To identify the isotropic strain giving a shortest interatomic distance of 1.934 Å (tolerance 0.005 Å) for AlN (wurtzite), we performed r2SCAN calculations in the unnamed plane-wave code at several settings. Runs are available at -3.19, -1.98, 0, +1.17 and +2.31 % and at no other settings.

A calculation at 0 % gives a value of 1.888 Å.
Given that stretching the lattice lengthens the bonds, and that the value found so far is too low, the search continues at +2.31 %. The result there is 1.932 Å.
As this falls within the tolerance, the search stops, having taken two runs in total.